Finding the pressure that gives MgF2 (rutile) a chosen band gap

The aim is to find the pressure at which MgF2 (rutile) has a band gap of 7.19 eV, to within 0.05 eV. Each trial setting is calculated with LDA using GPAW. The crystal structures used here had been relaxed beforehand with r2SCAN. Runs are available at 0, 2.5, 5 and 10 GPa and at no other settings.

Starting at 0 GPa, we get a result of 6.73 eV. With the starting setting at the edge of what is available and its result below the target, the search can only proceed in one direction. It moves to 5 GPa, where the calculation returns 7.03 eV. A straight line through the last two runs reaches the target at about 7.7 GPa. The nearest available setting is 10 GPa, which gives 7.28 eV. No setting reaches the target of 7.19 eV. It lies between the results for the neighbouring settings 5 GPa and 10 GPa, but neither is within the tolerance. The closest is 10 GPa, with 7.28 eV. A straight line between the two results would reach the target at about 8.2 GPa.